### Screening films with (100) faces for a chosen ionisation energy

Calculations with PBEsol+D3 in SIESTA, one candidate at a time, are to find which of 10 films with (100) faces has an ionisation energy of 6.74 eV within 0.09 eV. Structural relaxation had been carried out separately, with PBEsol.

The table below lists the band gap of every candidate, taken from earlier calculations.

| candidate | crystal structure | film | band gap (eV) |
|---|---|---|---|
| ZnCd2SeS2(100) | I-4m2 | 4.1 Å | 2.251 |
| GaInO3(100) | C2/m | 12.7 Å | 1.727 |
| NaLiAl2Se4(100) | C222_1 | 9.1 Å | 1.190 |
| MgSiN2(100) | Pna2_1 | 10.6 Å | 2.251 |
| MgZn4S5(100) | I-4 | 4.3 Å | 2.260 |
| Na2MgCl4(100) | Pbam | 6.9 Å | 4.347 |
| Ga2AsP(100) | P-4m2 | 9.8 Å | 0.752 |
| AlGaInSb3(100) | Imm2 | 8.9 Å | 0.698 |
| CuBiS2(100) | Pnma | 15.4 Å | 0.267 |
| Mg2HgTe2Se(100) | Imm2 | 4.5 Å | 2.247 |

The choice is guided by earlier results for films with (100) faces, in which the ionisation energy is mostly higher where the band gap is larger.

First, ZnCd2SeS2(100) is calculated, giving 5.71 eV. Since the result is too low, Na2MgCl4(100) is taken next, with its larger band gap of 4.347 eV. It gives 6.67 eV. With this value inside the tolerance, the search is complete after two runs.